We sought the crystal among 12 crystals that contain vanadium whose Debye temperature is 622.27 K, within 10.00 K. The Debye temperature was calculated for one candidate at a time with SevenNet-l3i5 in SevenNet. Previous calculations give the mean nearest-neighbour distance of all candidates. They are summarised in the table that follows.

```
candidate	mean nearest-neighbour distance (Å)
VSiC2 (P6_3mc)	1.89
Ca2TiVO6 (P4/mmm)	2.09
VAl2Ge (P4/mmm)	2.75
Hf2Ti2VN5 (Imm2)	2.14
NbV2B6 (R-3m)	1.95
BaNaVF6 (P312)	2.10
V2ZnAl (P4/mmm)	2.66
NbVW2 (C2/m)	2.69
Hf4VC5 (R-3m)	2.26
V2SnC (P6_3/mmc)	2.27
VW2N3 (R32)	2.15
TaVN2 (Imm2)	2.14
```

For crystals that contain vanadium, earlier results indicate that the Debye temperature is mostly lower where the mean nearest-neighbour distance is larger. The choice of candidates follows this trend.

The first candidate was V2ZnAl, with a Debye temperature of 364.33 K.

The last result fell short of the target. We therefore moved to a smaller mean nearest-neighbour distance and calculated Hf4VC5 (2.26 Å), obtaining 549.21 K.

A linear estimate from the last two results places the target near a mean nearest-neighbour distance of 2.10 Å. The closest remaining candidate is BaNaVF6 (2.10 Å), which gave 285.79 K.

The value for BaNaVF6 moved away from the target, which the rule of thumb did not predict. Other factors besides the mean nearest-neighbour distance are involved. To raise the result, the next candidate needed a smaller mean nearest-neighbour distance. VSiC2, with 1.89 Å, gave 618.49 K.

It is therefore the crystal that was looked for. The search required four runs.